Finding a crystal with a given Debye temperature among crystals that contain indium

Which of 15 crystals that contain indium has a Debye temperature of 252.68 K, to within 20.00 K? Calculations with r2SCAN+D3(BJ) in the unnamed plane-wave code, one candidate at a time, answer this.

The mean atomic mass of all candidates is already available, as shown in the following table.

```
candidate,structure,mean atomic mass (u)
In6Sb2As3P,P31m,99.0
AlInAsP,P3m1,61.9
AlGaInN3,Cc,42.3
Al3Ga2InN6,P31m,34.9
InSb,zinc blende,118.3
InAgSe2,I-42d,95.2
YScInN3,P3m1,48.5
Sc3GaIn2N6,R3,43.2
InP,zinc blende,72.9
InAgS2,I-42d,71.7
AlInSbAs,P3m1,84.6
InAs,zinc blende,94.9
ScInCu2O4,P-3m1,43.9
GaInCu2O4,P-3m1,47.0
ScGaIn2O6,R3,44.0
```

For crystals that contain indium, previous results suggest that the Debye temperature is usually lower when the mean atomic mass is higher. This steers the search.

The search begins with ScInCu2O4, giving 399.00 K. Too high, then, so we look for a higher mean atomic mass and pick AlInAsP (61.9 u). The result is 340.34 K. The linear estimate from the last two results is a mean atomic mass of about 88.8 u. The closest remaining candidate is AlInSbAs, at 84.6 u, which gives 267.65 K. That matches the target of 252.68 K, and the search stops after three runs.